**Selecting from crystals that contain aluminium by band gap**

Target: a band gap of 2.2 eV within 0.1 eV, among 10 crystals that contain aluminium. Each candidate is calculated in turn with LDA in CP2K. Structures were relaxed beforehand with PBEsol.

Mean atomic mass, already known, for each candidate:

<table>
<tr><th>candidate</th><th>mean atomic mass (u)</th></tr>
<tr><td>Al2GaAs3 (I-4m2)</td><td>58.08</td></tr>
<tr><td>Al6As5P (Cm)</td><td>47.29</td></tr>
<tr><td>Na5AlSe2S2 (P2_1)</td><td>36.40</td></tr>
<tr><td>AlBiO3 (R3m)</td><td>56.79</td></tr>
<tr><td>La2AlNiO6 (P4/mmm)</td><td>45.95</td></tr>
<tr><td>ScAlO3 (R3)</td><td>23.99</td></tr>
<tr><td>AlAs (wurtzite)</td><td>50.95</td></tr>
<tr><td>AlCu4 (R-3m)</td><td>56.23</td></tr>
<tr><td>CrAl2FeGe2 (P-4m2)</td><td>51.18</td></tr>
<tr><td>AlGa2BN4 (P3m1)</td><td>29.16</td></tr>
</table>

Earlier results for crystals that contain aluminium show that a higher mean atomic mass mostly goes with a smaller band gap. This guides the choice of candidates.

First candidate: AlAs, 1.7 eV. Below the target, so a lower mean atomic mass is tried next. Al6As5P, at 47.29 u, gives 1.5 eV. The result for Al6As5P runs against the rule of thumb, showing that more than mean atomic mass matters. The search continues. Since the result falls short, the next pick has a lower mean atomic mass: La2AlNiO6 at 45.95 u, yielding 0.0 eV. Against the rule of thumb, the result for La2AlNiO6 moved away from the target. Mean atomic mass alone does not decide it. Search continues. Since the target is undershot, the next candidate is AlGa2BN4, whose mean atomic mass is lower at 29.16 u, and it returns 3.0 eV. Linear estimate: mean atomic mass of about 33.64 u. Closest remaining candidate Na5AlSe2S2 (36.40 u) gives 2.1 eV. This crystal is the one looked for, and the search ends here.